To find which of 14 crystals of space group P-3m1 that contain tellurium reached a transverse speed of sound of 1.555 km/s, within 0.040 km/s, candidates were calculated singly with PET-OMat-S in UPET 0.3.1.

Before the search, the mean atomic mass was on hand for all candidates:

```
candidate,mean atomic mass (u)
MgMnTe2,84
LiCrTe2,79
ZrPdTe4,118
NiPd5Te6,113
CdPb2Te2Se,143
La2TeS2,94
Hg2SnTe2Se,142
CrGeTe2,95
PdPtTe4,135
ZnFeTe2,94
Sn3TeSe2,107
Cd2SnTe2Se,113
MnFeTe2,91
SnPb2Te2Se,145
```

Among crystals of space group P-3m1 that contain tellurium, a higher mean atomic mass had mostly gone together with a lower transverse speed of sound in earlier results. The search made use of this.

The calculation for Hg2SnTe2Se, the first candidate, gave 1.142 km/s. With the result too low, the next pick was ZrPdTe4, whose mean atomic mass was lower at 118 u. It gave 1.429 km/s. Joining the last two results with a straight line suggested a mean atomic mass near 107 u. Sn3TeSe2, at 107 u, was the nearest remaining choice and gave 1.952 km/s. With the result too high, the next pick was NiPd5Te6, whose mean atomic mass was higher at 113 u. It gave 1.556 km/s. This was the crystal in question, since its value lay within the tolerance of the target.